# Which of the crystals of space group R-3 that contain oxygen has the wanted density

The question is which of 10 crystals of space group R-3 that contain oxygen has a density of 6.482 g/cm³, within 0.100 g/cm³. The density is calculated with PBE+D3(BJ) in CP2K 2026.2, one candidate at a time. For each candidate, the table gives the mean atomic mass, which is known in advance.

\begin{tabular}{lr}
\hline
candidate & mean atomic mass (u) \\
\hline
MgGeO3 & 29.0 \\
CdSnO3 & 55.8 \\
CaZnC2O6 & 22.5 \\
ZnSiO3 & 28.3 \\
ZnSnO3 & 46.4 \\
MgSnO3 & 38.2 \\
MgSiO3 & 20.1 \\
GaInO3 & 46.5 \\
Al2O3 & 20.4 \\
AlGaO3 & 28.9 \\
\hline
\end{tabular}

For crystals of space group R-3 that contain oxygen, earlier calculations indicate that where the mean atomic mass is higher, the density is mostly higher as well. This trend steers the search.

Starting with GaInO3, the calculation gives 6.684 g/cm³.

That is too high, so a crystal with a lower mean atomic mass is chosen next: ZnSnO3, whose mean atomic mass is 46.4 u. It gives 6.540 g/cm³.

This result lies within the tolerance, and the crystal is the one sought.